**A crystal with a wanted surface energy among films that contain nitrogen**

Among 10 films that contain nitrogen, we search for one with a surface energy of 1.286 J/m² within 0.070 J/m², calculating each candidate separately with RPBE in SIESTA.

From earlier calculations we already have the mean nearest-neighbour distance for every candidate:

\begin{tabular}{lrrr}
\hline
candidate & crystal structure & film & mean nearest-neighbour distance (Å) \\
\hline
Ti7C2N5(100) & C2/m & 9.4 Å & 2.044 \\
InN(001) & rock salt & 9.4 Å & 2.360 \\
Al2PN(11-20) & R3m & 3.4 Å & 1.953 \\
CsLaNF(11-20) & R3m & 5.8 Å & 2.472 \\
ZrN(001) & rock salt & 6.9 Å & 2.247 \\
Ti2N(001) & rutile & 4.6 Å & 1.981 \\
LuN(001) & rock salt & 11.9 Å & 2.347 \\
AlN(110) & zinc blende & 10.8 Å & 1.874 \\
VN(10-10) & NiAs type & 4.8 Å & 1.999 \\
TiMoN2(11-20) & P-6m2 & 7.0 Å & 2.009 \\
\hline
\end{tabular}

Here we rely on earlier results for films that contain nitrogen, in which a larger mean nearest-neighbour distance mostly goes together with a lower surface energy.

1. The first candidate is AlN(110), whose surface energy comes out as 2.273 J/m².
2. To bring the result down, the search picks a crystal with a larger mean nearest-neighbour distance: Ti7C2N5(100) (2.044 Å). It gives 1.857 J/m².
3. Next, a linear estimate gives a mean nearest-neighbour distance of about 2.277 Å, and ZrN(001), with 2.247 Å, is the closest candidate left. It gives 1.303 J/m².

That result matches the target of 1.286 J/m², and the search stops after three runs.